For ZrN (rock salt), the question is which biaxial strain in the (001) plane gives a density of 7.399 g/cm³, within 0.040 g/cm³. Calculations with LDA, run in CP2K 2026.2, are used to answer it. The data set covers the settings -3, -1.5, 0, +1.5 and +3 % and no others.

At +3 %, the starting point, the result is 7.203 g/cm³.
Because stretching a crystal usually lowers its density, a result that is too low tells us which side to search on. The next run uses +1.5 % and gives 7.377 g/cm³.
That result is close enough to the target of 7.399 g/cm³, and no further runs are needed.